A band gap of 0.62 eV, within 0.07 eV, is the target for a search among 13 crystals of four elements. The calculations use r2SCAN in GPAW, one candidate after another. Relaxation of the crystal structures was done first, with PBE. The mean atomic mass of each candidate is already known:

```
candidate           mean atomic mass (u)
InCuSn2O6 (R3)                     51.18
Al3BP2N2 (Pm)                      22.71
ScAl2GaN4 (P4mm)                   28.08
AlIn2BiP2 (P3m1)                   87.92
AlGaInN3 (Imm2)                    42.26
TaWCO (P3m1)                       98.20
AlInSbP (Pmm2)                     73.63
Al3Ga2As3P2 (Imm2)                 50.71
La2SbBrF2 (P4mm)                   86.25
CdPbTeSe (P3m1)                   131.55
LaLuTa2O8 (P2)                     66.98
La2SbClF2 (P4mm)                   78.84
WMoSi2Ge2 (Amm2)                   80.20
```

For crystals of four elements, earlier results link a higher mean atomic mass to a smaller band gap in most cases. The choice of the next candidate follows this trend.

1. For the first candidate, AlIn2BiP2, the band gap comes out as 0.00 eV.
2. To raise the result, a crystal with a lower mean atomic mass is taken: AlInSbP (73.63 u). Its result is 0.52 eV.
3. Drawing a straight line through the last two results gives a mean atomic mass of about 70.88 u. LaLuTa2O8, with 66.98 u, lies nearest and yields 4.49 eV.

No untried candidate has a mean atomic mass between 66.98 u and 73.63 u, the range in which the results and the search rule place the wanted crystal. The search therefore stops without a find. Of the crystals computed, AlInSbP came closest, at 0.52 eV.